We look among 16 crystals of space group R-3m for one whose mean nearest-neighbour distance is 2.52 Å, to within 0.04 Å. Each candidate is calculated separately with PBEsol in the unnamed code. The table lists the known mean atomic mass of each candidate.

| candidate | mean atomic mass (u) |
|---|---|
| Hf5N4 | 105.39 |
| HfSn3O8 | 55.22 |
| KInSe2 | 77.97 |
| Ni6Pt | 78.18 |
| Sr3V2O8 | 37.90 |
| Sc3N2 | 32.58 |
| Ta3Sb2 | 157.27 |
| Si3Ge3N8 | 29.59 |
| Mn2GaCo4Si | 55.43 |
| Hf2Nb3N5 | 70.57 |
| TiWC2 | 63.93 |
| Nb5Al2C3 | 55.45 |
| Li3Ga2 | 32.05 |
| Mg6As3P | 40.16 |
| Mg6ZnO7 | 23.09 |
| Hf2AlC | 98.99 |

Earlier results for crystals of space group R-3m show that those with a higher mean atomic mass mostly have a larger mean nearest-neighbour distance. That guides the choice here.

First candidate: TiWC2. Its mean nearest-neighbour distance comes out at 2.15 Å.

Too low. So next a crystal with a higher mean atomic mass: Hf5N4, whose mean atomic mass is 105.39 u. It gives 2.24 Å.

Since that is too low, we pick a crystal with a higher mean atomic mass, namely Ta3Sb2 at 157.27 u. It gives 2.85 Å.

After three runs, the search ends without a match. The rule behind the search, together with the results, puts the mean atomic mass of the wanted crystal between 105.39 u and 157.27 u, and no candidate we have not yet tried lies in that interval. The nearest result was for Hf5N4, with 2.24 Å.